At which biaxial strain in the (001) plane does the mean nearest-neighbour distance of Mg4HfTiO8 (P222_1) come to 1.983 Å within 0.001 Å? This was determined from a series of PBEsol calculations performed with VASP. Runs are available at 0, +0.8, +1.6 and +2.4 % and at no other settings.

The initial setting of 0 % results in 1.975 Å. Given that stretching a crystal usually moves its atoms apart, and that the value found so far is too low, the search continues at +1.6 %. The result there is 1.983 Å. As this falls within the tolerance, the search stops, having taken two runs in total.